This search looks for the share of Ba replaced by Sr that brings the density of Ba3Zr2SnO9 (Cmmm) to 6.498 g/cm³ within 0.040 g/cm³. All runs use r2SCAN in VASP 6.6.1. At present, the calculations can be carried out at 0, 33.3, 66.7 and 100 % only.

At 66.7 %, the first result is 5.900 g/cm³. Next comes 0 %, because the value is too low and one run alone does not tell which way to go. This gives 6.486 g/cm³. Being within the tolerance, this result concludes the search.